This search targets a mean nearest-neighbour distance of 2.1723 Å (within 0.0010 Å) for WMoN2 (P-3m1), varying the biaxial strain in the (0001) plane. All runs use PBEsol in Quantum ESPRESSO 7.5. Runs can be performed at 0, +1.2, +2.4 and +3.6 %, but not at any intermediate setting.

At 0 %, the first result is 2.1648 Å.
The value we have is too low, and stretching a crystal usually moves its atoms apart. This places the next run at +1.2 %, which returns 2.1718 Å.
With 2.1718 Å at +1.2 %, the target of 2.1723 Å is reached. In all, two runs were needed.